We look among 8 crystals of space group R-3m for one with a band gap of 0.6 eV, within 0.1 eV. Each candidate is calculated separately with PBE+D3 in VASP.

Earlier calculations give the formation energy of each candidate, as listed in the table below.

| candidate | formation energy (eV/atom) |
|---|---|
| Ca4Li2CdAg | -0.24 |
| Ca4Li2ZnCd | -0.19 |
| LiSbS2 | -0.75 |
| LiSbSe2 | -0.67 |
| CdBr2 | -1.05 |
| LiSbTe2 | -0.47 |
| Ca4Li2CdHg | -0.29 |
| As2Se3 | -0.13 |

Previous results for crystals of space group R-3m indicate that the band gap is mostly smaller when the formation energy is higher. That helps us choose among the candidates.

Starting with CdBr2, we find a band gap of 2.7 eV. The value exceeds the target. Next is Ca4Li2CdHg, with a higher formation energy, namely -0.29 eV/atom. The calculation gives 0.0 eV. From the last two results, a linear estimate gives a formation energy of about -0.46 eV/atom. Among the crystals not yet calculated, LiSbTe2 is closest with -0.47 eV/atom. Its result is 0.7 eV. The answer is LiSbTe2: its result, 0.7 eV, meets the target. In total, three runs were needed.